## Locating the thickness of a film with (110) faces that yields a desired ionisation energy for CdTe (zinc blende)

We determine the thickness of a film with (110) faces at which CdTe (zinc blende) attains an ionisation energy of 5.203 eV to within 0.005 eV, using PBE in VASP. The crystal structures were relaxed beforehand with PBEsol. Runs can be carried out only at 4.6, 9.2, 13.8 and 18.4 Å, with no intermediate settings.

A first calculation at 9.2 Å returns 5.243 eV. With the result above the target and only one point available, a run at 18.4 Å tests the direction. It returns 5.202 eV. This lies within the tolerance, and the search ends after two runs.